Finding the biaxial strain in the (001) plane that gives Al2Cu (I4/mcm) the wanted volume per atom

Calculations with the unnamed code at the PBEsol level are employed to determine the biaxial strain in the (001) plane at which the volume per atom of Al2Cu (I4/mcm) equals 14.62 Å³ within 0.03 Å³. In practice this question can only be addressed at 0, +0.8, +1.6 and +2.4 %, since these are the only settings at which runs are possible.

A calculation at 0 % provides the starting value of 14.45 Å³. The result so far was too low, and since stretching a crystal usually gives it more volume, the next run used +1.6 %, which gave 14.80 Å³.

Drawing a straight line through the last two points suggests roughly +0.78 %, so the run is made at the nearest setting, +0.8 %, which yields 14.62 Å³. As this result falls within the tolerance around the target of 14.62 Å³, the search stopped at this point.

The runs described above are collected in the following table in the order in which they were carried out.

| strain (%) | volume per atom (Å³) |
|---|---|
| 0 | 14.45 |
| 1.6 | 14.80 |
| 0.8 | 14.62 |